This section determines which share of W replaced by In brings the volume per atom of W (bcc) to 17.335 Å³ within 0.400 Å³, using PBE in Quantum ESPRESSO. Calculations are available only at 0, 25, 50, 75 and 100 %.

A first calculation at 100 % yields 27.789 Å³.

A value that is too high at the extreme setting of the range leaves only one direction open. The search continued with 75 % and obtained 21.742 Å³.

From a linear estimate through the last two points, the target lies at about 57 %. The next run therefore uses 50 % and gives 18.326 Å³.

The last step went in the right direction but not far enough, so the next run is made further on, at 0 %. It gives 16.136 Å³.

A linear estimate from the last two runs places the target near 27 %. The closest setting that can be used is 25 %, and it yields 17.154 Å³.

This lies within the tolerance, and the search ends after five runs.